Our goal here: a density of 4.10 g/cm³ for GaAl3N4 (P-4m2), within 0.02 g/cm³, by choosing the right pressure. All runs are done with PBEsol in VASP. Calculations are limited to this set: 0, 5, 10, 15 and 20 GPa.

Starting at 20 GPa, we obtain 4.37 g/cm³. A value that is too high has to be corrected, and because pressure raises the density, the correction means going to 10 GPa. That run gives 4.20 g/cm³. A linear estimate from the last two runs points to about 4.1 GPa. We take 5 GPa, the closest available setting, and get 4.11 g/cm³. This is within the tolerance of the target, so the search stops here.

To keep track of what was done, the runs are summarised here in the order they were made.

| pressure (GPa) | density (g/cm³) |
|---|---|
| 20 | 4.37 |
| 10 | 4.20 |
| 5 | 4.11 |